We look among 15 crystals that contain zinc for one whose bulk modulus is 91.7 GPa, to within 4.0 GPa. Each candidate is calculated separately with PBEsol in the unnamed plane-wave code. The table lists the mean nearest-neighbour distance of every candidate, taken from earlier calculations.

<table>
<tr><th>candidate</th><th>structure</th><th>mean nearest-neighbour distance (Å)</th></tr>
<tr><td>Zn2AsH</td><td>P4/mmm</td><td>2.14</td></tr>
<tr><td>Zn2AlAgS3O</td><td>Cm</td><td>2.10</td></tr>
<tr><td>SrZnF4</td><td>Cmc2_1</td><td>2.07</td></tr>
<tr><td>Zn3Hg2Se5</td><td>Imm2</td><td>2.48</td></tr>
<tr><td>MnZn3</td><td>Cu3Au type</td><td>2.64</td></tr>
<tr><td>Zn2HgTe3</td><td>P6_3mc</td><td>2.66</td></tr>
<tr><td>Th3LaZn2</td><td>Fmm2</td><td>3.01</td></tr>
<tr><td>K2ZnCdBi2</td><td>P-6m2</td><td>3.11</td></tr>
<tr><td>Zn4TeSe3</td><td>P3m1</td><td>2.46</td></tr>
<tr><td>Mg3Zn2O5</td><td>C2/m</td><td>2.11</td></tr>
<tr><td>La2Zn</td><td>I4/mcm</td><td>3.03</td></tr>
<tr><td>MgZnO2</td><td>Cm</td><td>1.97</td></tr>
<tr><td>MgZnSn</td><td>half-Heusler</td><td>2.75</td></tr>
<tr><td>V2Zn3Al3</td><td>C222</td><td>2.59</td></tr>
<tr><td>Zn2SeS</td><td>P4/mmm</td><td>2.57</td></tr>
</table>

The choice is guided by earlier results for crystals that contain zinc, in which a larger mean nearest-neighbour distance mostly meant a lower bulk modulus.

1. The first crystal calculated is Mg3Zn2O5. Result: 168.2 GPa.
2. Since that is too high, we pick a crystal with a larger mean nearest-neighbour distance, namely MgZnSn at 2.75 Å. It gives 55.1 GPa.
3. Join the last two results with a straight line and the target falls at a mean nearest-neighbour distance near 2.54 Å. We take Zn2SeS, with 2.57 Å, and get 89.9 GPa.

That settles it. This crystal is the one looked for.